### Finding a target effective hole mass among crystals that contain boron

Among 15 crystals that contain boron, one with an effective hole mass of 1.9 mₑ, within 0.1 mₑ, is sought. Calculations use PBEsol in VASP 6.6.1, for one candidate at a time. Earlier calculations provide the band gap for each candidate, as listed in the table.

```
candidate          band gap (eV)
B4PN3 (Pm)                  0.70
AlB2N3 (I-4m2)              3.03
AlGa2BN4 (Amm2)             2.47
Al3Ga2BAs6 (P31m)           0.60
AlGaB2N4 (Amm2)             2.99
Al2PbB2O7 (R32)             4.42
Al5BP6 (P3m1)               0.79
TaBO4 (I4_1/amd)            3.55
Al2GaBN4 (Pmm2)             2.62
YGa2BN4 (Cm)                1.12
GaBSeO2 (Ima2)              0.85
Y2Al3B3N8 (Pm)              1.29
B3Sb2As (Imm2)              0.61
Al2B3N5 (C2)                3.16
ScAl2B5P8 (Cm)              0.30
```

In earlier results for crystals that contain boron, the band gap and the effective hole mass mostly rise together. A larger band gap thus points to a larger effective hole mass. This guides the choice.

For Al2PbB2O7, the first candidate, the effective hole mass is 3.0 mₑ. This is too high. So a crystal with a smaller band gap is next: Al2GaBN4, with a band gap of 2.62 eV. It gives 0.7 mₑ. By a straight line through the last two results, the target needs a band gap of about 3.56 eV. We pick TaBO4, whose band gap of 3.55 eV is closest. It gives 1.9 mₑ. The crystal matches the target within the tolerance. The search ends.